Bulk modulus among crystals that contain carbon

Among 8 crystals that contain carbon, the target is a bulk modulus of 65 GPa to within 8 GPa. Calculations use PET-OMAD-S in UPET 0.3.1 and treat one candidate at a time. The table below lists the formation energy of every candidate, taken from earlier calculations.

| candidate | formation energy (eV/atom) |
|---|---|
| ZrWC (P3m1) | −0.41 |
| LiGaC (half-Heusler) | 0.11 |
| Nb4C3N (Pm-3m) | −0.77 |
| Ge7C (P-43m) | 0.26 |
| Si4PbC5 (P3m1) | 0.24 |
| GePb4C3 (Amm2) | 1.31 |
| TaNb2CN2 (P-6m2) | −1.03 |
| Zr2Hf2CN3 (Imm2) | −1.76 |

Earlier results for crystals that contain carbon show that those with a higher formation energy mostly have a lower bulk modulus. This guides the choice of candidates.

1. We start with TaNb2CN2: 290 GPa.
2. Above target, so the search moves to Ge7C, with a higher formation energy (0.26 eV/atom), and obtains 82 GPa.
3. The result exceeds the target. Moving to a higher formation energy, we take GePb4C3 (1.31 eV/atom), which gives 68 GPa.

The search therefore ends: this is the crystal sought.